Using HSE06+D3 in VASP, we look for the pressure at which the lattice parameter c of H11C16N3 (P-1) comes to 8.7188 Å, with a tolerance of 0.0200 Å. Only the settings 0, 1, 2, 3 and 4 GPa are open to us for calculations.

We start at 0 GPa and obtain 8.9188 Å.

So far the result is too high. We know that pressure usually shortens the lattice parameters. This points to 2 GPa, which yields 8.6042 Å.

Drawing a straight line through the last two results, we place the target at about 1.3 GPa. At 1 GPa, the nearest setting we can use, the result is 8.7249 Å.

The search stops here, with three runs in total, because this value matches 8.7188 Å closely enough.